# Selecting from films with (001) faces by surface energy

The target is a surface energy of 0.60 J/m², within 0.05 J/m². The candidates are 9 films with (001) faces. Each run uses r2SCAN+D4 in the unnamed code on one candidate.

The mean nearest-neighbour distance of each candidate is known from earlier calculations. The table lists these values.

```
candidate        crystal structure    film  mean nearest-neighbour distance (Å)
LaSb(001)                rock salt   6.5 Å                               3.2060
Th2CeO6(001)                  Immm   5.8 Å                               2.3258
SrSi2(001)                  P4_332   8.1 Å                               2.5937
Sr3SiO(001)                   Pnma  14.1 Å                               2.6406
ZnSb2(001)                    Pa-3  13.1 Å                               2.7383
Sr2NF(001)                   Fd-3m  10.6 Å                               2.5410
Al2Ga2SiO8(001)               C2/m  14.9 Å                               1.7731
Al(001)                        fcc  10.0 Å                               2.8117
In(001)                        fcc   9.2 Å                               3.3074
```

The choice of candidates is guided by earlier results. For films with (001) faces, those with a larger mean nearest-neighbour distance mostly have a lower surface energy. Al2Ga2SiO8(001) is calculated first. It gives 1.93 J/m². The value is above the target. The next candidate should have a larger mean nearest-neighbour distance. Al(001) has 2.8117 Å, and it gives 1.20 J/m². This is above the target. The next crystal is In(001), whose mean nearest-neighbour distance of 3.3074 Å is larger. It gives 0.46 J/m². A linear estimate from the last two results gives a mean nearest-neighbour distance of about 3.2136 Å. The closest remaining candidate is LaSb(001), with 3.2060 Å. Its result is 0.61 J/m². This is within the tolerance. This crystal is the one sought.